**Determination of the pressure required for a given maximum zone-centre phonon frequency without LO shift of ZrO2 (fluorite)**

The question is at which pressure the maximum zone-centre phonon frequency without LO shift of ZrO2 (fluorite) reaches 559.2 cm⁻¹, within 1.0 cm⁻¹. It is answered by calculations with PBE in VASP 6.6.1. At settings other than 0, 1.5, 3 and 6 GPa, no runs could be done.

At 0 GPa, the first calculation yields 548.4 cm⁻¹. The first run was made at one end of the available range of settings, and its value was too low. Only settings on one side therefore remain, and the next run, at 1.5 GPa, gives 553.6 cm⁻¹.

By a linear estimate based on the last two runs, the target lies at about 3.1 GPa. The next run is therefore at 3 GPa, with the result 558.8 cm⁻¹. This result is close enough to the target of 559.2 cm⁻¹, so the search stops here, after three runs in total.